The question addressed here is at which biaxial strain in the (001) plane the minimum direct gap of WSnO5 (Pm) reaches 1.08 eV, within 0.01 eV, and it is answered by PBEsol calculations in VASP 6.6.1. Calculations are available only at -1.6, -0.8, 0, +0.8 and +1.6 %, so the answer can be given only in terms of these settings.

The search begins at +0.8 %, where the calculation yields 1.04 eV. The result falls short of the target, and because one run gives no indication of direction, a second run at 0 % is needed. It returns 1.08 eV. No further calculation is required, as this result already lies within the tolerance.